At which biaxial strain in the (001) plane does the minimum optical phonon frequency of TiO2 (I4_1/amd) come to 145.23 cm⁻¹? The tolerance is 6.00 cm⁻¹. To answer this, I ran PBE calculations in VASP. The calculations can only be done at -1.2, 0, +1.2 and +2.4 %.

The search begins at 0 %. Here the result is 119.13 cm⁻¹.
This value is too low. One run does not show which way to go. So a second run is made at -1.2 %. It gives 142.79 cm⁻¹.
The target of 145.23 cm⁻¹ is met within the tolerance. The search took two runs.